Among 13 crystals that contain oxygen, I look for one whose Young's modulus is 130.6 GPa within 7.0 GPa. Each candidate gets its own SevenNet-0+D3(BJ) calculation in SevenNet 0.13.0. Earlier calculations provide the volume per atom for all candidates, as follows.

| candidate | structure | volume per atom (Å³) |
|---|---|---|
| HfSiSn2O8 | C2/m | 11.174 |
| Mg2ZnCd2HgO6 | Cm | 14.338 |
| AlGa2InO6 | P-3m1 | 10.789 |
| Sc4ZrTi2O12 | R-3 | 11.325 |
| SrHfTaNbO8 | Cm | 14.124 |
| LiBiO3 | R-3 | 12.483 |
| Mg4ZnCdO6 | P2/m | 10.142 |
| GaInBi2O6 | P-6m2 | 14.549 |
| Hf2SiSnO8 | I-4m2 | 11.997 |
| YScAl2O6 | P-3m1 | 11.123 |
| ZrTi3S4O4 | Cm | 18.637 |
| Ba3ZrHf2O9 | P-3m1 | 14.783 |
| La2LuAlO6 | R-3 | 12.663 |

For crystals that contain oxygen, earlier results link a larger volume per atom to a lower value of Young's modulus in most cases. I pick candidates with this in mind.

The first candidate is Hf2SiSnO8, with a Young's modulus of 176.8 GPa.

That is too high, so I take a crystal with a larger volume per atom next: SrHfTaNbO8, whose volume per atom is 14.124 Å³. It gives 81.0 GPa.

A straight line through the last two results puts the target at a volume per atom of about 13.023 Å³. Of the candidates left, La2LuAlO6 comes nearest, with 12.663 Å³, and it gives 150.7 GPa.

No untried candidate has a volume per atom in the window from 12.663 Å³ to 14.124 Å³, which is where the results and the search rule point. I therefore end the search after three runs. The nearest value came from La2LuAlO6: 150.7 GPa.